The question is at which biaxial strain in the (001) plane the volume per atom of AlSb (zinc blende) reaches 28.384 Å³, within 0.060 Å³. Calculations with r2SCAN in VASP 6.6.1 answer it. Calculations are available only at -3.6, -2.4, -1.2 and 0 %, so the answer must be chosen from these settings.

The search begins at 0 % with a value of 29.554 Å³. The value so far is too high. Since stretching a crystal usually gives it more volume, the next run uses -2.4 %, which gives 28.783 Å³. A linear estimate places the target at about -3.6 %. At -3.6 %, the nearest available setting, the result is 28.379 Å³. The target of 28.384 Å³ is thereby reached within the tolerance, after three runs in total.